Let's search 11 crystals of space group P-3m1 for one whose density of states near the Fermi level comes to 0.428 states/eV per atom, within 0.010 states/eV per atom, calculating one candidate at a time with LDA in VASP. These calculations start from structures relaxed earlier with another method, namely PBE+D3(BJ). What we have to start with is the mean atomic mass of each one:

| candidate | mean atomic mass (u) |
|---|---|
| Ti3Te2Se4 | 79.4 |
| AlBP2 | 24.9 |
| ReSeS | 99.1 |
| TiTeSe | 84.8 |
| Ga2SeS2 | 56.5 |
| VSn2S6 | 53.4 |
| Ti2TaSe2S4 | 62.5 |
| HfTiTe4 | 122.8 |
| NbSn2S6 | 58.1 |
| VSnSe4 | 80.9 |
| B2TeS2 | 42.7 |

Here is what guides the choice: among crystals of space group P-3m1, a higher mean atomic mass mostly goes with a higher density of states near the Fermi level, going by earlier results.

The first candidate is VSn2S6, and it gives 0.296 states/eV per atom. The result lies below the target. The next candidate therefore has a higher mean atomic mass, namely TiTeSe at 84.8 u, and gives 0.553 states/eV per atom. A linear estimate from the last two results suggests a mean atomic mass of roughly 69.5 u. The nearest remaining candidate is Ti2TaSe2S4, with 62.5 u, and it gives 0.359 states/eV per atom. Drawing a straight line through these two points, the target falls near a mean atomic mass of 70.4 u. Closest among the remaining crystals is Ti3Te2Se4 (79.4 u), which gives 0.424 states/eV per atom. So this is the crystal we were looking for.